We want to find the shear strain between [100] and [001] at which AlTlSb2 (P-4m2) has a mean nearest-neighbour distance of 2.7128 Å, give or take 0.0007 Å. To find it, we run LDA calculations in SIESTA 5.4.2. The available settings are limited to 0, +1.5, +3 and +4.5 %.

At +3 %, the first calculation yields 2.7082 Å. Since the value is too low and one run shows no direction, we add a run at 0 %. It comes out at 2.7171 Å. The last two runs, joined by a straight line, put the target at roughly +1.4 %. At +1.5 %, the closest setting to that, the result is 2.7126 Å. The result is close enough to the target, so we are done after three runs.